# The minimum direct gap of crystals that contain lead and the choice of a crystal

Here the search runs over 10 crystals that contain lead. The aim is a minimum direct gap of 1.978 eV, within 0.080 eV, and each candidate is calculated separately with PBEsol in PySCF. The crystal structures had been relaxed beforehand with another method, PBE.

For every candidate the mean atomic mass is already known, and the table below lists it.

\begin{tabular}{lrr}
\hline
candidate & structure & mean atomic mass (u) \\
\hline
SnPb5Se2S4 & C2/m & 120 \\
PbTe & rock salt & 167 \\
TiSnPb2O6 & P4/mmm & 68 \\
CsPbI3 & cubic perovskite & 144 \\
ZrTiPb2O6 & P4/mmm & 65 \\
CdPbSe2 & Pmn2\_1 & 119 \\
CdPbTe2 & Pmn2\_1 & 144 \\
BaZr2PbO6 & P4/mmm & 62 \\
CsPbF3 & cubic perovskite & 79 \\
SrSn2PbO6 & P4/mmm & 63 \\
\hline
\end{tabular}

Within crystals that contain lead, earlier results show a higher mean atomic mass mostly paired with a smaller minimum direct gap, and this is what guides the choice here. First we calculate CsPbI3, which gives 1.323 eV. Since the value is too low, the next candidate is CdPbSe2, with a lower mean atomic mass of 119 u. Its result is 1.169 eV. Against expectation, CdPbSe2 ends up further from the target. The mean atomic mass is a guide, not a law, and the search continues. To bring the value up, we move to a lower mean atomic mass and take TiSnPb2O6, at 68 u. The calculation gives 1.989 eV. This crystal satisfies the search, which ends here after three runs.